## Crystals of space group P1: locating a crystal by its Debye temperature

Among 12 crystals of space group P1, I searched for a Debye temperature of 189 K within 20 K, running PBEsol in VASP for one candidate at a time.

Earlier calculations give the following volumes per atom for the candidates:

| candidate | volume per atom (Å³) |
|---|---|
| Ta2SbAsO8 | 13.01 |
| Al3InB2N6 | 9.34 |
| TiSiGeSnO8 | 18.70 |
| Al3In2BN6 | 10.88 |
| BPSO3 | 12.84 |
| Be2SiSnSb2As2 | 23.00 |
| Mg2AsP7 | 19.78 |
| Be2SiSnSbAs3 | 21.67 |
| ScInSiGeO7 | 12.24 |
| PdPt3Te7Se | 23.18 |
| Ba2SeS3 | 29.21 |
| YAl2Ga2InN6 | 12.49 |

The choice is guided by earlier results for crystals of space group P1, where a larger volume per atom mostly came with a lower Debye temperature.

I started with ScInSiGeO7. Result: 502 K. The result is too high. Be2SiSnSbAs3, whose volume per atom is 21.67 Å³ and so larger, gives 356 K. Too high, so next a crystal with a larger volume per atom: Ba2SeS3 (29.21 Å³), which gives 192 K. This crystal meets the target within the tolerance. Total: three runs.